Among 11 crystals of two elements, one with a shear modulus of 32.5 GPa ± 5.0 GPa is to be found. PBE calculations in VASP are made for one candidate at a time. From earlier calculations, the following values of volume per atom are available for the candidates:

```
candidate    structure  volume per atom (Å³)
ZrO2          P4_2/nmc                11.550
LuAl2      cubic Laves                19.459
PtSi         rock salt                16.096
HfC          rock salt                12.545
Fe2Ni           I4/mmm                11.435
CaPd         CsCl type                22.175
BeTe          wurtzite                22.756
Bi3Sb5             R3m                33.891
Co3Tc       Cu3Au type                11.344
InTe              Pnnm                33.634
Mn4P             Pm-3m                16.061
```

For crystals of two elements, earlier results indicate that the shear modulus is mostly lower when the volume per atom is larger. This trend was applied when selecting candidates.

1. The search is started with PtSi. Its shear modulus is found to be 26.8 GPa.
2. With the result below the target, Mn4P is calculated next, as its volume per atom of 16.061 Å³ is smaller. This yields 33.0 GPa.

The target of 32.5 GPa is met within the tolerance, so this crystal is the one that was looked for.